Search for the pressure at which GaAlP2 (R3m) reaches a given band gap

Goal: a band gap of 1.31 eV for GaAlP2 (R3m), within 0.01 eV, by varying the pressure. All runs use PBEsol+SOC in GPAW. Crystal structures come from a prior relaxation with PBEsol. The available settings are 0, 1.5, 3 and 6 GPa. Runs at other settings are not possible.

Starting at 0 GPa, the result is 1.43 eV. Result of the first run, at the edge of the range: too high. The search therefore moves to the only side left and runs 3 GPa, obtaining 1.37 eV. From a straight line through the last two results, the target lies near 6.0 GPa. At 6 GPa, the closest available setting, the result is 1.30 eV. This is within the tolerance, so the search ends.

The table below lists all runs described above, in the order in which they were made.

| pressure (GPa) | band gap (eV) |
|---|---|
| 0 | 1.43 |
| 3 | 1.37 |
| 6 | 1.30 |